# Searching over the strain along [0001] under uniaxial stress to reach a target density of states near the Fermi level for CoO (R-3m)

In this example we wanted to know at which strain along [0001] under uniaxial stress the density of states near the Fermi level of CoO (R-3m) reached 0.98 states/eV per atom, within 0.01 states/eV per atom. We answered this with PBEsol calculations in VASP. We could only run calculations at -3.6, -2.4, -1.2 and 0 %, so we limited the search to these settings.

Our first run was at 0 %. It gave 0.86 states/eV per atom.

We had started at one end of the range, and the result there was already too low. Because no setting lay further out on that side, the search could only continue in the other direction. The next run used -2.4 % and returned 0.94 states/eV per atom.

A linear estimate from the last two runs put the target near -3.6 %. We used -3.6 %, the closest setting we could take, and obtained 0.98 states/eV per atom.

The value lay within the tolerance, and the search was complete after three runs.